At which biaxial strain in the (100) plane does ZrTiI8 (C2) reach a density of 5.19 g/cm³, within 0.01 g/cm³? We settle this with SevenNet-l3i5+D3(BJ) calculations done in SevenNet 0.13.0. The calculations can be done at -1.5, -1, -0.5 and 0 % and at no other settings.

The search begins at 0 %, with a result of 5.11 g/cm³. Our current value was too low. Physics helps here: stretching a crystal usually lowers its density. That fixes the side of the next setting, -0.5 %, and the run there gave 5.15 g/cm³. A straight line through the last two runs reaches the target at about -1.00 %. The nearest setting available is -1 %, and it gives 5.19 g/cm³. That meets the target of 5.19 g/cm³ within the tolerance, which ends the search after three runs.